Which of the point defects in crystals that contain aluminium meets a target maximum gap near the Fermi level

Among 11 point defects in crystals that contain aluminium, one with a maximum gap near the Fermi level of 2.6 eV, within 0.1 eV, is sought. Each candidate gets a separate LDA calculation in CP2K.

For each candidate, the distance to the site's neighbours from earlier calculations is as follows:

```
candidate,crystal structure,defect,mean distance to neighbours (Å)
GaAlP2,R3m,"As-doped, +4.5% biaxial strain in the (0001) plane, cell of 28 atoms",2.4786
AlInP2,P-4m2,25% Ge,2.5269
AlIn3As2P2,Pmm2,"Si-doped, cell of 32 atoms",2.5249
AlGa4As5,I-4,"S-doped, cell of 30 atoms",2.4440
AlSb,zinc blende,"Cd-doped, cell of 54 atoms",2.7304
Al2GaIn2Sb5,Cm,16.7% Hg,2.7452
Al4TeSeS2,P3m1,"Zn-doped, cell of 32 atoms",2.3927
AlGaO3,Cm,16.7% Sn,2.1220
AlGa3P4,P3m1,8.33% Si,2.2723
Al4Sb2AsP,R3m,"Si-doped, cell of 32 atoms",2.4228
Al6As5P,Pm,"Mg-doped, cell of 24 atoms",2.5224
```

The choice draws on earlier results for point defects in crystals that contain aluminium: there, a larger distance to the site's neighbours usually comes with a smaller maximum gap near the Fermi level.

For Cd-doped AlSb, the first candidate, the maximum gap near the Fermi level comes out as 1.1 eV. The value falls short of the target, which points to a smaller distance to the site's neighbours. AlGa3P4 with 8.33% Si, with 2.2723 Å, gives 1.0 eV. The value of AlGa3P4 with 8.33% Si went the wrong way, so the distance to the site's neighbours does not settle the result on its own. The search continues. A smaller distance to the site's neighbours should raise the result, so AlGaO3 with 16.7% Sn (2.1220 Å) follows and gives 2.6 eV. This crystal is the one sought, and the search ends.